# Finding the biaxial strain in the (001) plane at which SiGe3 (P-4m2) reaches a target volume per atom

We seek the biaxial strain in the (001) plane at which the volume per atom of SiGe3 (P-4m2) reaches 21.176 Å³ within 0.050 Å³, using calculations with LDA in CP2K 2026.2. Calculations are available only at 0, +1.2, +2.4 and +3.6 %.

The calculation at +2.4 % comes first and gives 21.821 Å³. The current value is too high, and stretching a crystal usually gives it more volume. Accordingly, +1.2 % is tried next and yields 21.508 Å³. A linear estimate from the last two runs puts the target at about -0.1 %. The nearest setting available is 0 %, which gives 21.187 Å³. The target of 21.176 Å³ is thus met within tolerance, after three runs.